The question for CuAuSn2 (P-3m1) is at which biaxial strain in the (10-10) plane its mean nearest-neighbour distance reaches 2.65 Å, within 0.01 Å. I am answering it with revPBE+D3(BJ) calculations in CP2K. For this question I am limited to the settings -1.5, 0, +1.5 and +3 %, and I cannot place runs between them.

I started at 0 %, which gives 2.67 Å. The value so far was too high. Since stretching a crystal usually moves its atoms apart, I moved to -1.5 %, on the side this points to, and obtained 2.65 Å. This is within the tolerance, so I stopped the search after two runs.